The question is which of 9 crystals that contain carbon reaches an effective electron mass of 0.491 mₑ, within 0.040 mₑ. We answer it by calculating one candidate after the other with PBE+D3(BJ) in VASP. The band gap of each candidate is known from earlier calculations and is listed below.

| candidate | band gap (eV) |
|---|---|
| Li2Be2CS (P4mm) | 1.5 |
| Ge2CO2 (I-4m2) | 1.4 |
| SiPbC2 (P6_3mc) | 0.3 |
| SiCO4 (Cmmm) | 2.0 |
| GeCN2O (Cc) | 3.8 |
| NbBiC2 (R3m) | 0.3 |
| ScInCS (P3m1) | 1.0 |
| LiH4C3N3O4 (P-1) | 4.6 |
| As2CO5 (Imm2) | 0.7 |

We let earlier results for crystals that contain carbon guide the choice. In those, a larger band gap mostly came with a larger effective electron mass. First we calculate SiPbC2 and find 0.290 mₑ. We fall short of the target, so the next candidate is As2CO5, with a larger band gap of 0.7 eV. Its result is 0.491 mₑ. This value is within the tolerance, so this crystal is the one we wanted.